# Search over thickness of a film with (11-20) faces for a target minimum direct gap in CdTe (wurtzite)

Goal: a minimum direct gap of 1.75 eV (within 0.03 eV) for CdTe (wurtzite), reached by changing the thickness of a film with (11-20) faces. Calculations were done with revPBE+D3(BJ) in CP2K 2026.2. The crystal structures had been relaxed with PBE before these calculations. The possible settings were 7, 9.3, 11.7 and 14 Å, and runs were restricted to these.

Starting at 7 Å, we obtained 1.96 eV. After the first run at the end of the range gave too high a value, the only settings left were on one side of it. We ran 11.7 Å next. The result was 1.54 eV. The results at 7 Å and 11.7 Å bracketed the target. A run at 9.3 Å, in between, gave 1.74 eV. This was close enough to 1.75 eV, which ended the search after three runs.